Among 15 crystals that contain zinc, we seek one whose formation energy is −2.1837 eV/atom, to within 0.0900 eV/atom. Runs in VASP 6.6.1 with PBEsol give the formation energy candidate by candidate.

Earlier calculations give the volume per atom of each candidate:

| candidate | volume per atom (Å³) |
|---|---|
| Mg2Zn5CdO8 (Pm) | 12.3 |
| Zn8Te7Se (Pmm2) | 27.2 |
| La2ZnSi (Amm2) | 25.3 |
| Zn4NiCu3 (I4/mmm) | 12.1 |
| Sr3ZnIrO6 (R-3c) | 13.4 |
| ZnAgSb (half-Heusler) | 21.3 |
| Zn2SeS (I2_12_12_1) | 20.8 |
| CaZn3O4 (R3m) | 13.1 |
| HfZnGeSnO6 (R3) | 12.1 |
| ZnAlCd (P4mm) | 18.2 |
| Zn5HgTeSe5 (P3m1) | 24.4 |
| NaZn3 (Cu3Au type) | 17.0 |
| Mg6ZnO7 (R-3m) | 9.4 |
| MgZnO2 (R-3m) | 9.5 |
| MgZn2Cd3O6 (P3m1) | 14.0 |

Earlier results on crystals that contain zinc guide the selection. Where the volume per atom is larger, the formation energy is mostly higher as well. The first calculation treats NaZn3 and yields 0.1673 eV/atom. The result exceeds the target. We move to a smaller volume per atom and pick Mg6ZnO7 (9.4 Å³), which gives −2.6191 eV/atom. By a straight line through the last two results, the target lies near a volume per atom of 10.6 Å³. Closest among those left is MgZnO2 with 9.5 Å³, and it gives −2.1059 eV/atom. That is within the tolerance, so this crystal is the one sought. The search stops here.